Pressure required for a target band gap in Al5GaAs3P3 (P3m1)

For Al5GaAs3P3 (P3m1), the pressure giving a band gap of 1.10 eV, within 0.01 eV, was sought. The runs used PBEsol in Quantum ESPRESSO 7.5. Runs were available for 0, 1, 2 and 4 GPa, and only for these.

The run at 2 GPa came first and yielded 1.15 eV.

Since the result was too high and a single run gave no direction, a second run followed at 0 GPa. The result was 1.20 eV.

From the last two runs, a linear estimate placed the target near 4.0 GPa. Since 4 GPa was the closest available setting, it was used, giving 1.10 eV.

This lay close enough to 1.10 eV, and the search was ended after three runs.